### Matching a wanted band gap among films that contain lithium

Can one of 9 films that contain lithium reach a band gap of 6.8 eV? A match within 0.3 eV counts. We test candidates one after another with r2SCAN, run in the unnamed plane-wave code. Earlier calculations give the mean nearest-neighbour distance of each candidate. The table lists them.

| candidate | crystal structure | film | mean nearest-neighbour distance (Å) |
|---|---|---|---|
| LiAg(110) | CsCl type | 6.7 Å | 2.66 |
| LiAgF4(001) | P2_1/c | 8.1 Å | 1.85 |
| Li2PtSb(110) | F-43m | 9.0 Å | 2.62 |
| LiF(110) | rock salt | 7.2 Å | 1.92 |
| Li2PdO2(010) | Immm | 7.6 Å | 1.92 |
| Li7Sn2(100) | Cmmm | 9.7 Å | 2.71 |
| LiCuBrCl(11-20) | P3m1 | 5.8 Å | 2.32 |
| Li2ClF(11-20) | P3m1 | 10.7 Å | 1.94 |
| Li5Cd2(110) | – | 11 Å, Cd at the surface | 2.87 |

Earlier results give a useful hint, at least for films that contain lithium. The mean nearest-neighbour distances and band gaps mostly move in opposite directions. So a candidate with a larger mean nearest-neighbour distance likely has a smaller band gap. First up is LiCuBrCl(11-20), with a band gap of 2.8 eV. To bring the value up, we need a smaller mean nearest-neighbour distance. LiF(110) has 1.92 Å and gives 6.9 eV. So the search has found its crystal. It took two runs.